### Tuning the mean nearest-neighbour distance of Co (fcc) by thickness of a film with (110) faces

We want the thickness of a film with (110) faces at which Co (fcc) has a mean nearest-neighbour distance of 2.4472 Å, to within 0.0020 Å. To find it we run EAM in LAMMPS 22 Jul 2025 at several settings. Only 5, 10, 15 and 20 Å are available as settings for a run.

A first calculation at 20 Å yields 2.4764 Å. With the first run at an end of the range and its value too high, there is just one side left to search. Next in line is 15 Å, giving 2.4630 Å. Right direction, too small a step. So we continue to 5 Å and get 2.4382 Å. The target lies between the results at 5 Å and 15 Å, so the next run is at 10 Å, between the two. It gives 2.4479 Å. That meets the target of 2.4472 Å within the tolerance, so no further runs are needed.